There are 11 crystals that contain aluminium to choose from. We look for one with a shear modulus of 37.9 GPa, within 3.0 GPa. The shear modulus is calculated with PET-MAD-S 1.6 in UPET 0.3.1, one candidate at a time.

Earlier calculations give the formation energy of every candidate. These values are listed below.

```
candidate           formation energy (eV/atom)
AlB2PN2 (Imm2)                           -0.81
Al4P3N (P-43m)                           -0.77
Y2Al5N7 (R-3m)                           -1.41
Al6PN5 (P3m1)                            -1.34
AlBSbAs (Cm)                              0.07
Al5SbAs3P3 (Cm)                          -0.45
AlCd2AgS4 (Pmn2_1)                       -0.89
Al2Ga2SbN3 (Pm)                          -0.54
AlGa2In3P6 (Cm)                          -0.45
Al3GaPN3 (Cm)                            -0.98
SrAl3Ge3Pb2H3 (R3)                       -0.09
```

Earlier data on crystals that contain aluminium help here. In these, the shear modulus is mostly lower where the formation energy is higher. This tells us which candidate to try.

We begin with Y2Al5N7, which gives 141.1 GPa. We are above the target. Next is SrAl3Ge3Pb2H3, with a higher formation energy of -0.09 eV/atom. Its result is 25.5 GPa. The result is below the target. The next candidate should have a lower formation energy. We take Al5SbAs3P3, whose formation energy is -0.45 eV/atom. It gives 39.8 GPa. The value agrees with 37.9 GPa within the tolerance. So this crystal is the one we wanted.